Question: which biaxial strain in the (001) plane gives YScGaN3 (Imm2) a mean nearest-neighbour distance of 2.2040 Å, within 0.0030 Å? It is answered by runs with MACE-MPA-0+D3(BJ) in MACE 0.3.16. Runs can be done only at -3, -1.5, 0, +1.5 and +3 %.

At 0 %, the first run gives 2.1914 Å.

So far the result is too low, and stretching a crystal usually moves its atoms apart. This points to +3 % as the next setting. It gives 2.2193 Å.

Drawing a straight line through the last two results puts the target at about +1.4 %, so +1.5 % is run next and gives 2.2050 Å.

Since this lies within the tolerance of the target value, no further runs are needed.